The goal was to find, among 14 crystals that contain lanthanum, a crystal with a formation energy of -2.3060 eV/atom, give or take 0.1000 eV/atom. Candidates were calculated one by one with SevenNet-l3i5 in SevenNet.

The table below shows the mean nearest-neighbour distance for every candidate, taken from earlier calculations.

| candidate | mean nearest-neighbour distance (Å) |
|---|---|
| NaLaSi2O6 (P4/mmm) | 1.9537 |
| La3AlO (Pm-3m) | 2.7269 |
| La2YScO6 (Pm) | 2.1585 |
| LaAl2Ga2 (P-3m1) | 2.7180 |
| KLaNb2Se6 (P4/mmm) | 2.7532 |
| LaScAl2O6 (Imm2) | 1.9759 |
| LaAlGa2S6 (P4/mmm) | 2.5792 |
| CaLaSn2O6 (R32) | 2.1905 |
| LaLuF6 (P2/m) | 2.2704 |
| LaGdCuO4 (Cmcm) | 2.1665 |
| La2ZrPbO6 (I-42m) | 2.2643 |
| LaInAu2 (Heusler) | 3.1407 |
| CaLaRu2O6 (Fm-3m) | 2.1452 |
| BaSrLa2Cu2B2O10 (P4) | 1.8569 |

This rule held for crystals that contain lanthanum in earlier results: those with a larger mean nearest-neighbour distance mostly had a higher formation energy. It shaped the order of the search. The calculation for LaInAu2, the first candidate, gave -0.7263 eV/atom. The value was too high, pointing to a smaller mean nearest-neighbour distance. The next candidate, LaAlGa2S6 with 2.5792 Å, gave -0.5256 eV/atom. With LaAlGa2S6, the result drifted away from the target, showing that the mean nearest-neighbour distance was not the whole story. The search carried on. With the result too high, the next pick was LaScAl2O6, whose mean nearest-neighbour distance was smaller at 1.9759 Å. It gave -3.2108 eV/atom. Fitting a straight line to the two latest results gave a mean nearest-neighbour distance of about 2.1792 Å. The nearest remaining candidate, CaLaSn2O6 with 2.1905 Å, yielded -2.2505 eV/atom. This was the crystal in question, since its value lay within the tolerance of the target.